Target: a lattice parameter a of 5.9104 Å for PbS (rock salt), within 0.0050 Å. Setting varied: pressure. Each run is calculated with MACE-MPA-0 in MACE. The set of permitted settings is limited to 0, 1, 2 and 3 GPa.

At 0 GPa, the first run yields 6.0190 Å.
2 GPa is chosen next because the value is too high and pressure usually shortens the lattice parameters. The calculation returns 5.9455 Å.
The linear estimate from the last two runs is about 3.0 GPa. The run at 3 GPa, the closest available setting, gives 5.9132 Å.
The target of 5.9104 Å is met within the tolerance after three runs.